Finding the biaxial strain in the (0001) plane that gives NaNbO3 (R-3) a desired volume per atom

At which biaxial strain in the (0001) plane does the volume per atom of NaNbO3 (R-3) come to 13.175 Å³, within 0.030 Å³? We settle this by calculations with PBEsol in the unnamed plane-wave code. Calculations are available only at the following settings: -2, -1, 0, +1 and +2 %.

We begin at 0 % and obtain 12.806 Å³. The value so far is too low. Since stretching a crystal usually gives it more volume, the next setting to try is +2 %, which gives 13.166 Å³. With that, the target is met within the tolerance, and the search ends.